Choice of pressure for a required lattice parameter a in Pd (fcc)

This memo tracks a search on Pd (fcc). The pressure is varied until the lattice parameter a is 3.905 Å within 0.002 Å. All runs use r2SCAN in VASP. The run grid is fixed at 0, 1.5, 3 and 6 GPa. Points between these settings cannot be run.

We begin at 0 GPa and get 3.911 Å.

Current result: too high. From physics, pressure usually shortens the lattice parameters. So the search moves to 1.5 GPa. Result: 3.901 Å.

The target 3.905 Å sits between the results for 0 GPa and 1.5 GPa. These settings are neighbours, and no setting lies between them. Neither result is within the tolerance. Best result: 3.901 Å, from 1.5 GPa. Estimated crossing point on a straight line: about 0.9 GPa.